The question is at which share of P replaced by As the mean nearest-neighbour distance of AlP (wurtzite) comes to 2.445 Å to within 0.005 Å. It is answered by calculations with PBE in the unnamed plane-wave code. The protocol allows calculations at 0, 16.7, 66.7, 83.3 and 100 % and at no intermediate or further settings.

At 66.7 % the first result is 2.417 Å. Too low. To learn which direction raises it, the next run is at 16.7 %, which gives 2.391 Å. The step went the wrong way, so the next run is at 100 %, on the other side. It gives 2.478 Å. Since the target falls between the values at 66.7 % and 100 %, 83.3 % is chosen next and yields 2.442 Å. This meets the target of 2.445 Å within the tolerance, and the search stops here. By interpolation between the runs, the setting for exactly 2.445 Å is about 84.7 %.